For HfSnTe4 (I-4), the aim was to find the biaxial strain in the (001) plane at which the strain normal to the plane reaches 1.1 %, to within 0.2 %. The calculations were made with PBE in VASP. The calculations can only be carried out at -2.4, -1.2, +1.2 and +2.4 %, so the answer is limited to these settings.

The first run, at -2.4 %, gave 2.3 %. It is known that a crystal that is stretched in a plane usually gets thinner across it. As the value was too high, the next run used -1.2 %, and the result was 1.1 %. As this is within the tolerance, no further runs were needed. The search took two runs in total.